Identification of a crystal with a prescribed density among crystals that contain fluorine

A density of 5.31 g/cm³, within 0.10 g/cm³, is sought among 11 crystals that contain fluorine. For this purpose, the candidates are calculated individually with the unnamed code at the PBEsol level. The following table gives the known mean atomic mass of each candidate.

| candidate | structure | mean atomic mass (u) |
|---|---|---|
| HfVN2F2 | Pm | 49.24 |
| BaCuF4 | Cmc2_1 | 46.14 |
| Cd3Cl4F2 | I4/mmm | 57.45 |
| Tl2Pb3O5F2 | I4/mmm | 95.70 |
| HfGaAs2F | P-6m2 | 83.41 |
| LaOF | P4/nmm | 57.97 |
| CsMgF3 | cubic perovskite | 42.84 |
| LaSc2F9 | Cmmm | 33.32 |
| Cs2NaCoF6 | R-3m | 46.17 |
| InOF | Fddd | 49.94 |
| Cs2PtF6 | Fm-3m | 63.88 |

In earlier results for crystals that contain fluorine, the mean atomic mass and the density mostly increase together. This relation, limited to crystals that contain fluorine, served as a guide in the search.

A first calculation is performed for Tl2Pb3O5F2 and yields a density of 9.49 g/cm³. As the value exceeds the target, a candidate with a lower mean atomic mass is chosen, namely InOF (49.94 u), which yields 6.56 g/cm³. This result is too high, so a crystal with a lower mean atomic mass is taken next: LaSc2F9, with a mean atomic mass of 33.32 u. It gives 2.89 g/cm³. Based on a straight line through the last two values, the target lies at a mean atomic mass of approximately 44.28 u. The closest candidate not yet calculated is CsMgF3, at 42.84 u, and its result is 4.87 g/cm³. Assuming a linear relation between the last two points, the target corresponds to a mean atomic mass of roughly 44.96 u. Among the candidates left, BaCuF4 is closest at 46.14 u, and it yields 5.36 g/cm³. This is within the tolerance of the target, 5.31 g/cm³, and this crystal is therefore identified as the one sought. The search ended after five runs.